Which of 14 films with (11-20) faces has an ionisation energy of 4.663 eV, within 0.100 eV? We answer this by calculating one candidate at a time with r2SCAN in the unnamed code. We took the crystal structures from an earlier relaxation with PBEsol.

The table below lists the band gap of each candidate, known from earlier calculations.

```json
[
  {"candidate": "AlAuTe2(11-20)", "crystal structure": "P3m1", "film": "8.8 Å", "band gap (eV)": 1.367},
  {"candidate": "GaIn2Sb3(11-20)", "crystal structure": "P3m1", "film": "9.0 Å", "band gap (eV)": 0.899},
  {"candidate": "TaSi3C4(11-20)", "crystal structure": "P3m1", "film": "6.3 Å", "band gap (eV)": 0.687},
  {"candidate": "YScInN3(11-20)", "crystal structure": "P3m1", "film": "10.0 Å", "band gap (eV)": 1.278},
  {"candidate": "Ga3SbAsP(11-20)", "crystal structure": "P3m1", "film": "4.1 Å", "band gap (eV)": 1.744},
  {"candidate": "ZnGeO3(11-20)", "crystal structure": "R-3", "film": "7.5 Å", "band gap (eV)": 2.553},
  {"candidate": "MgCdSeS(11-20)", "crystal structure": "P3m1", "film": "8.3 Å", "band gap (eV)": 2.863},
  {"candidate": "Pb5TeSeS3(11-20)", "crystal structure": "R3m", "film": "8.6 Å", "band gap (eV)": 1.447},
  {"candidate": "Ge3Sn(11-20)", "crystal structure": "P3m1", "film": "4.2 Å, H-capped", "band gap (eV)": 2.828},
  {"candidate": "In5As3P2(11-20)", "crystal structure": "R3m", "film": "8.5 Å", "band gap (eV)": 1.374},
  {"candidate": "RbCd4As3(11-20)", "crystal structure": "R-3m", "film": "4.5 Å", "band gap (eV)": 1.347},
  {"candidate": "Zn4CdS5(11-20)", "crystal structure": "R3m", "film": "3.8 Å", "band gap (eV)": 3.030},
  {"candidate": "Si2Ge3Sn(11-20)", "crystal structure": "P3m1", "film": "8.1 Å, H-capped", "band gap (eV)": 1.409},
  {"candidate": "AlGa4P2N3(11-20)", "crystal structure": "R3m", "film": "6.8 Å", "band gap (eV)": 1.636}
]
```

Among films with (11-20) faces, a larger band gap mostly goes with a higher ionisation energy, as earlier results show. We use this to choose which candidate to calculate.

We begin with In5As3P2(11-20). Result: 5.264 eV. The result is above the target. We therefore choose a candidate with a smaller band gap, namely GaIn2Sb3(11-20) (0.899 eV), and obtain 4.772 eV. Linear estimate from the last two points: a band gap of about 0.794 eV. The closest remaining candidate is TaSi3C4(11-20), at 0.687 eV, and it yields 4.657 eV. This value matches the target of 4.663 eV, so the crystal is the one sought, and we stop here.